For Ta2WMoP4 (Pmm2), the strain along [100] under uniaxial stress giving a density of 10.67 g/cm³ within 0.01 g/cm³ is searched for, using PBEsol as implemented in VASP 6.6.1. The settings considered here are restricted to -1, -0.5, 0, +0.5 and +1 %.

A first calculation at 0 % gives 10.72 g/cm³. It is known that stretching a crystal usually lowers its density. With the current value too high, the calculation was therefore repeated at +0.5 %, which yielded 10.70 g/cm³.

A linear estimate from the last two runs places the target near +1.25 %. The closest setting available is +1 %, and it yields 10.67 g/cm³. The target is thus reached within the tolerance, and the search was completed after three runs.

For reference, the runs discussed above are collected in the table below in the sequence in which they were carried out.

| strain (%) | density (g/cm³) |
|---|---|
| 0 | 10.72 |
| 0.5 | 10.70 |
| 1 | 10.67 |